Calculations with PBEsol in VASP 6.6.1 are made for one candidate after another, to find which of 10 crystals that contain chlorine has a minimum direct gap of 4.253 eV within 0.200 eV. Values of formation energy from prior calculations are available for all candidates:

```
candidate    structure  formation energy (eV/atom)
Cs2PtCl6         Fm-3m                     -1.3433
Cs2TeBr3Cl3        R3m                     -1.3184
SrCl2             Pnnm                     -2.4965
RbClO3          P2_1/m                     -0.8536
K3Br2Cl          P-6m2                     -1.8603
InAgAsCl           R3m                     -0.2880
Cs2ScAgCl6       P-3m1                     -1.8456
Mg4SbNCl2        I-4m2                     -0.8615
Cs5Br2Cl3         Immm                     -1.9640
Cs2InCuCl6       P-3m1                     -1.4054
```

For crystals that contain chlorine, previous results indicate that the minimum direct gap is mostly smaller where the formation energy is higher. Candidates are chosen accordingly.

1. Starting with Mg4SbNCl2, the result is 0.649 eV.
2. As the value is below the target, Cs5Br2Cl3 is tried next, having a lower formation energy (-1.9640 eV/atom). It yields 4.413 eV.

The crystal therefore meets the requirement, and the search stops after two runs.